This entry searches 14 crystals of space group I-42m that contain tellurium for one whose elastic constant C11 is 39.3 GPa to within 1.0 GPa. Candidates are calculated one after another with MACE-MPA-0, using MACE.

Values of the mean nearest-neighbour distance from earlier calculations are available for all candidates and are shown below.

| candidate | mean nearest-neighbour distance (Å) |
|---|---|
| Mg4TeSe2S | 2.559 |
| Al4GeSb2Te | 2.569 |
| Zn2AlAgTe4 | 2.685 |
| Ca2GaAgTe4 | 2.818 |
| ZnAu2SnTe4 | 2.740 |
| Zn2AlCuTe4 | 2.643 |
| Ca2GaCuTe4 | 2.781 |
| Cu3BiTe4 | 2.636 |
| Ga4GeSb2Te | 2.560 |
| Mg2AlCuTe4 | 2.687 |
| AlCu2AgTe4 | 2.622 |
| Zn4TeSe2S | 2.443 |
| Mn2GaAgTe4 | 2.726 |
| Cu3PTe4 | 2.568 |

Earlier results for crystals of space group I-42m that contain tellurium point to a tendency for the elastic constant C11 to be lower when the mean nearest-neighbour distance is larger, and the search makes use of this. First to be calculated is Zn2AlCuTe4, which comes out at 63.8 GPa. To bring the result down, a crystal with a larger mean nearest-neighbour distance is needed, and Ca2GaAgTe4, with a mean nearest-neighbour distance of 2.818 Å, gives 38.8 GPa. With this the result falls inside the tolerance, which identifies the crystal that was looked for.